**Finding the right share of Te replaced by Se for the lattice parameter a of ZnCd3Te3S (Amm2)**

Our aim was to tune the share of Te replaced by Se until the lattice parameter a of ZnCd3Te3S (Amm2) came within 0.010 Å of 4.424 Å. All runs were done in VASP with B3PW91. The runs were limited to 0, 33.3, 66.7 and 100 %, so no other settings were available to us.

At 66.7 %, the result is 4.294 Å.

This is too low, and one run cannot tell us which way to go, so we tried 33.3 % next. It gives 4.369 Å.

The linear estimate from the last two runs is about 9 %. We used 0 %, the nearest available setting, which gives 4.430 Å.

That lies within the tolerance of the target, so no more runs are needed.

All of the runs described so far are summarised in the table below, in the order in which they were made.

| share replaced (%) | a (Å) |
|---|---|
| 66.7 | 4.294 |
| 33.3 | 4.369 |
| 0 | 4.430 |